Here's the question. At what thickness of a film with (111) faces does the mean nearest-neighbour distance of K (bcc) reach 4.5794 Å, within 0.0008 Å? We answer it with MACE-MPA-0 calculations in MACE. We can't pick any setting we like. We can run at 7.6, 10.6, 13.6 and 16.6 Å, and only there.

First run: 7.6 Å. Result: 4.5817 Å. Too high at the extreme setting. So we can drop that end and look only the other way. 10.6 Å is next. The result is 4.5790 Å. That is within the tolerance. We stop here.